A target mean nearest-neighbour distance of 2.463 Å, with a tolerance of 0.001 Å, is set for W2Se3S (Pmn2_1). The required biaxial strain in the (001) plane is located by calculations with PBE+D3(BJ) in VASP. The available settings are limited to -2.25, -1.5, -0.75 and 0 %.

The first run, at 0 %, gives 2.471 Å. The value obtained so far is too high. Since stretching a crystal usually moves its atoms apart, -1.5 % was run next, and 2.463 Å was obtained. The tolerance is met, and the search is concluded after two runs.